The task is to identify, from 12 crystals that contain strontium, a crystal whose shear modulus equals 8.5 GPa within 2.0 GPa. I proceed candidate by candidate, calculating the shear modulus with MACE-MPA-0 in MACE 0.3.16.

For each candidate I already have the mean nearest-neighbour distance from previous calculations, which the following table lists.

| candidate | structure | mean nearest-neighbour distance (Å) |
|---|---|---|
| BaSrAl7Ga | Cm | 2.8148 |
| SrCaCd2 | Heusler | 3.4412 |
| Sr4ScNbS8 | C2/m | 2.6070 |
| SrZn2AsP | P3m1 | 2.6327 |
| BaSr2Ru3O9 | P4/mmm | 2.1574 |
| SrMgO2 | P4/mmm | 2.4315 |
| K5Sr2Bi3 | I4/mmm | 3.6213 |
| NaSrGa6 | P4/mmm | 3.0246 |
| Sr2NbPbO6 | P4/mmm | 2.2358 |
| SrC2 | I4/mmm | 1.7613 |
| BaSrNb2O6 | Fm-3m | 2.2279 |
| Sr2GePbO6 | P4/mmm | 2.1265 |

My choice is guided by earlier results for crystals that contain strontium, in which those with a larger mean nearest-neighbour distance mostly show a lower shear modulus.

1. For Sr2NbPbO6, the first candidate, I obtain 51.5 GPa.
2. Since the value exceeds the target, the next candidate should have a larger mean nearest-neighbour distance. I chose NaSrGa6 (3.0246 Å) and obtained 18.2 GPa.
3. A straight line through the last two results puts the target at a mean nearest-neighbour distance of about 3.2544 Å. Of the remaining candidates, SrCaCd2 comes nearest, at 3.4412 Å, and it gives 16.1 GPa.
4. As the value is too high, I went on to K5Sr2Bi3, whose mean nearest-neighbour distance of 3.6213 Å is larger. The calculation gives 8.1 GPa.

K5Sr2Bi3 meets the target of 8.5 GPa with 8.1 GPa, after four runs.